Using PBE in VASP, we calculate the effective hole mass of 13 crystals of space group P2_1/c one at a time until one lies within 0.100 mₑ of 1.589 mₑ. The following table gives the band gap of the candidates, taken from earlier calculations.

```
candidate  band gap (eV)
Y2ZrHgO6             2.4
ZnGeN2               1.5
LaAgTeSe             0.7
TaNO                 1.9
SnPO3                3.8
NbAlO4               1.7
CaMgTe4              1.4
Na2ZnTe2             1.7
HfB2O5               4.4
TiO2                 2.3
YNbO4                2.2
Ca2Bi2O5             2.1
Lu2SiO5              4.6
```

Among crystals of space group P2_1/c, a larger band gap has mostly gone with a larger effective hole mass in earlier results. The search uses this to choose candidates. The first candidate is HfB2O5. Its effective hole mass comes out as 3.784 mₑ. The value is too high. Y2ZrHgO6, with a smaller band gap of 2.4 eV, comes next and gives 1.612 mₑ. This is the crystal the search was looking for.